Here we search for the biaxial strain in the (0001) plane that gives GaInP2 (P3m1) a minimum direct gap of 0.342 eV, within 0.009 eV. Each run is a calculation with LDA in Elk 10.4.9. A different method, PBE, was used earlier to relax the crystal structures. For this question, the runs are limited to -1.6, -0.8, 0, +0.8 and +1.6 %. Other settings cannot be computed here.

The calculation at +0.8 % comes first and gives 0.255 eV. That is too low, and one run alone does not tell us which way to go, so we make a second run at -0.8 %. It gives 0.346 eV. We have hit the target of 0.342 eV closely enough, so no more runs are needed. In total the search took two runs.